We screen 10 films with (001) faces for a surface energy of 2.779 J/m², with a tolerance of 0.100 J/m². Each calculation uses PBEsol in GPAW 26.7.0 and treats a single candidate. The following table lists the mean nearest-neighbour distance of every candidate from earlier calculations.

```
candidate     crystal structure    film  mean nearest-neighbour distance (Å)
TiCu(001)                P4/nmm  17.5 Å                                2.563
CdSe(001)             rock salt  11.3 Å                                2.741
TaAs2(001)                 C2/m  20.2 Å                                2.576
GaInBi2(001)              P-4m2   9.6 Å                                2.972
PdPtTe4(001)             P2_1/c  13.3 Å                                2.685
Ta(001)                     bcc  14.8 Å                                2.792
W2Mo(001)                I4/mmm  18.9 Å                                2.684
WSiGe(001)                 C2/m  18.1 Å                                2.599
LuBi(001)             rock salt   6.1 Å                                3.067
Co(001)                     fcc   5.2 Å                                2.434
```

In earlier results for films with (001) faces, a larger mean nearest-neighbour distance usually accompanies a lower surface energy. Candidates are chosen with this in mind. TaAs2(001) is calculated first. The result is 2.069 J/m². The result undershoots. A smaller mean nearest-neighbour distance should help, so we take Co(001) (2.434 Å). It returns 3.016 J/m². This exceeds the target. The next candidate has a larger mean nearest-neighbour distance. We choose TiCu(001), with 2.563 Å, which yields 2.734 J/m². The target, 2.779 J/m², is thus met by this crystal. In total the search took three runs.